## The formation energy of crystals of three elements: looking for a match

Calculations with PBEsol in Quantum ESPRESSO 7.5 are used to identify which of 10 crystals of three elements reaches a formation energy of −1.86 eV/atom, within 0.09 eV/atom. The candidates are treated one at a time. The mean atomic mass is already known for each candidate and is listed in the following table.

<table>
<tr><th>candidate</th><th>structure</th><th>mean atomic mass (u)</th></tr>
<tr><td>Al3As8P3</td><td>P-6</td><td>55.2</td></tr>
<tr><td>Li2HF</td><td>C2/m</td><td>8.5</td></tr>
<tr><td>Y3ScO6</td><td>P-3m1</td><td>40.8</td></tr>
<tr><td>Ta3NbC2</td><td>P2_1/m</td><td>110.0</td></tr>
<tr><td>NbMnO4</td><td>I-4m2</td><td>35.3</td></tr>
<tr><td>Ga2CdSe4</td><td>Aem2</td><td>81.1</td></tr>
<tr><td>Ca3AsBr3</td><td>Pm-3m</td><td>62.1</td></tr>
<tr><td>Ta2CoMo</td><td>Heusler</td><td>129.2</td></tr>
<tr><td>Zr2TiN3</td><td>Immm</td><td>45.4</td></tr>
<tr><td>In5As4P</td><td>Imm2</td><td>90.5</td></tr>
</table>

Previous results for crystals of three elements reveal that the mean atomic mass and the formation energy tend to rise together, those with a higher mean atomic mass mostly having a higher formation energy. This helps to narrow the search.

1. For NbMnO4, the first crystal examined, the result is −2.26 eV/atom.
2. The result falls short of the target, and the search turns to a higher mean atomic mass. The choice is Zr2TiN3, at 45.4 u, which yields −1.91 eV/atom.

With this value close to −1.86 eV/atom, the search has found its crystal after two runs.